We want the share of Cd replaced by Zn at which CdCN2 (R-3m) has a static permittivity of 15.27, within 0.30. The calculations for this are done with r2SCAN in the unnamed code. For this question, the runs are limited to 0, 33.3, 66.7 and 100 %. Other settings cannot be computed here.

The first run, at 33.3 %, gives 13.23.

That is too low, and one run alone does not tell us which way to go, so we make a second run at 66.7 %. It gives 15.23.

That is close enough to the target of 15.27, so the search stops here after two runs.